From a set of 9 crystals with the wurtzite structure that contain sulfur, a crystal with a density of 4.693 g/cm³, within 0.200 g/cm³, is to be found. For this, PBE calculations in VASP 6.6.1 are carried out on one candidate after another.

For all candidates, the mean atomic mass is available beforehand, as listed below.

| candidate | mean atomic mass (u) |
|---|---|
| PdS | 69.24 |
| NiS | 45.38 |
| GeS | 52.34 |
| ZnS | 48.72 |
| MgS | 28.18 |
| HfS | 105.28 |
| HgS | 116.33 |
| PbS | 119.63 |
| CdS | 72.23 |

In earlier results for crystals with the wurtzite structure that contain sulfur, the densities and mean atomic masses mostly rise together: a higher mean atomic mass goes with a higher density. The search draws on this.

For MgS, the first candidate, the result is 2.031 g/cm³. As the value is too low, a candidate with a higher mean atomic mass is selected, namely CdS, with 72.23 u. Its result is 4.594 g/cm³. The crystal thus meets the target of 4.693 g/cm³, and the search concludes.